### Targeting a specified volume per atom in Ga2FeTe4 (P-42m) through control of pressure

The question addressed is which pressure brings the volume per atom of Ga2FeTe4 (P-42m) to 29.8 Å³, within 0.2 Å³. Answers are obtained from PBE calculations carried out in VASP 6.6.1. Calculations are available only at the following settings: 0, 1.5, 3 and 6 GPa.

A first calculation is made at 0 GPa and returns 31.1 Å³.

So far the value is too high. It is known that pressure lowers the volume per atom. The search therefore moves to 1.5 GPa, and the result is 29.7 Å³.

This is within the tolerance around the target, and no further runs are needed. The search required two runs in total.

Interpolated between the runs, the setting that gives exactly 29.8 Å³ lies near 1.39 GPa.